Selecting from films that contain indium for a required ionisation energy

Among 12 films that contain indium, we search for one whose ionisation energy is 5.26 eV within 0.03 eV. The candidates are calculated one by one with r2SCAN, using the unnamed plane-wave code. All structures used here were first relaxed with PBE.

We start from results that are already available. Earlier calculations give the following values of band gap for the candidates.

```
candidate           crystal structure    film  band gap (eV)
Al3InSb2P2(010)                    Cm  10.6 Å            1.1
In5AsN4(100)                     Imm2   3.7 Å            1.4
Ga2InAs3(010)                    Imm2   6.2 Å            0.5
GaIn2Sb2As(010)                    Cm   9.0 Å            1.1
Al2Ga2InSb5(11-20)                R3m   4.5 Å            1.4
GaInBAs3(11-20)                  P3m1   5.9 Å            0.4
GaInAs2(11-20)                    R3m  10.6 Å            1.0
AlGa2In2As5(11-20)                R3m   4.2 Å            1.9
ScInN2(11-20)                    R-3m   6.5 Å            0.2
GaIn5As6(010)                      Cm  13.0 Å            0.8
GaInO3(001)                      C2/m  17.9 Å            0.9
Ga3InN4(010)                       Cm   8.3 Å            1.4
```

Among films that contain indium, a larger band gap mostly goes with a higher ionisation energy, according to earlier results. This guided which candidate to try next.

For GaInBAs3(11-20), the first candidate, the calculated ionisation energy is 5.02 eV.

To bring the value up, we take Ga2InAs3(010), which has a larger band gap (0.5 eV). This gives 5.24 eV.

This crystal therefore meets the requirement, which completes the search after two runs.